# Search over pressure for a set shear modulus in OsO2 (rutile)

The target is a shear modulus of 92.60 GPa for OsO2 (rutile), with a tolerance of 0.70 GPa. The setting varied is pressure. Each run is a PBEsol calculation in VASP 6.6.1. The choice of setting is limited to 0, 2.5, 5 and 7.5 GPa.

The search starts at 0 GPa. The result there is 94.76 GPa. The first run sat at the edge of the available settings. It came out too high. Settings on only one side are left to try. The run with 2.5 GPa gives 91.13 GPa. 0 GPa and 2.5 GPa are neighbouring settings. The target of 92.60 GPa lies between their results. Neither result is within the tolerance. The closer one is 2.5 GPa, with 91.13 GPa. A straight line between the two results reaches 92.60 GPa at about 1.5 GPa.